The question was which of 12 crystals that contain lithium had a band gap of 1.739 eV, within 0.100 eV. It was answered by PBEsol+D3 calculations in SIESTA, one candidate after another.

Values of the formation energy were available from earlier calculations for all candidates. They are collected in the table below.

```
candidate        structure  formation energy (eV/atom)
Li2CdSnS4            I-42m                     -0.9767
Li2Se         antifluorite                     -1.3312
BaLi2MgAsPO8            P3                     -2.4592
LiIO4               I4_1/a                     -0.6271
Li6HS2I                 C2                     -1.2130
LiMgAs        half-Heusler                     -0.8005
LiInSe2               R-3m                     -0.9250
K2Li2I2O            I4/mmm                     -1.6366
LiAsBr4               C2/m                     -1.1728
LiHgAs        half-Heusler                     -0.3882
BaLi2MgAs2O8           P-3                     -2.1423
LiBiO3                R-3c                     -1.2198
```

Earlier results for crystals that contain lithium showed that those with a higher formation energy mostly had a smaller band gap. This guided the choice of candidates.

First, LiMgAs was calculated, giving 1.454 eV. Being too low, this pointed to a crystal with a lower formation energy. The choice was LiInSe2, with -0.9250 eV/atom, and it gave 0.788 eV. Contrary to the rule of thumb, LiInSe2 took the value further from the target. The formation energy alone did not decide the outcome, and the search went on. Being too low, this pointed to a crystal with a lower formation energy. The choice was Li2Se, with -1.3312 eV/atom, and it gave 3.017 eV. A straight line through the last two results put the target at a formation energy of about -1.0983 eV/atom. Of the crystals left, LiAsBr4 came nearest (-1.1728 eV/atom), and it gave 1.804 eV. This was the crystal that had been looked for, and the search ended after four runs.